Which strain along [110] under uniaxial stress gives Zr3SiO8 (P-43m) an effective electron mass of 2.79 mₑ, within 0.02 mₑ? To find out, we ran r2SCAN calculations in VASP at several settings. Only the settings 0, +1.2, +2.4 and +3.6 % were available for the runs.

At 0 %, the starting point, the result is 3.12 mₑ. Since the value from the first run is too high and that run already used the end of the range, every remaining candidate lies on one side. The next candidate, +2.4 %, gives 2.83 mₑ. That moved in the right direction, though not far enough. Continuing to +3.6 % gives 2.78 mₑ. The search is therefore complete after three runs.